## Search over pressure for the density of SrCl2 (fluorite)

SrCl2 (fluorite), density. Want 3.24 g/cm³, within 0.04 g/cm³. Will scan pressure. PBE calculations in the unnamed code. Settings are limited to -2, -1, 0, 0.3, 0.7, 1.5, 3, 5, 7.5 and 10 GPa. Other values cannot be run.

First run at 0.7 GPa: 3.08 g/cm³.

So far the value is too low. We know that pressure raises the density. That points to 10 GPa, which gives 3.66 g/cm³.

By a straight line through the last two points, the target lies at about 3.27 GPa. The run at 3 GPa, the closest setting available, gives 3.25 g/cm³.

This is within the tolerance of the target. The search ends.